This section follows a search for the biaxial strain in the (001) plane that brings the strain normal to the plane of Ge3Sn2Se5 (C2/m) to −0.618 %, with a tolerance of 0.100 %, based on PBEsol runs in GPAW. Runs are available at -2, -1, +1 and +2 % and at no other settings, which means the setting in question can only be one of these.

At −2 %, the first value obtained is 1.459 %. It is known that a crystal that is stretched in a plane usually gets thinner across it. With the current value too high, this pointed the search toward +1 %, and the run there gave −0.674 %. The result is within the tolerance of the target, which concludes the search. Between the runs, a value of exactly −0.618 % would correspond to about +0.92 %.